This entry records a search for the biaxial strain in the (001) plane that brings the strain normal to the plane of MgZn3Se3S (Pm) to 1.407 %, with a tolerance of 0.300 %. Each run uses LDA in VASP 6.6.1. Runs can be carried out at -2, -1, +1 and +2 %, and nowhere in between.

Starting at +1 %, the result is -1.305 %. At this stage the result is too low. It is known that a crystal that is stretched in a plane usually gets thinner across it, so the search moved to -2 %, which gave 2.522 %. A straight line through the last two runs reaches the target at about -1.1 %. The nearest available setting is -1 %, which gives 1.275 %. The target is met at -1 %, where the value is 1.275 %. The search took three runs.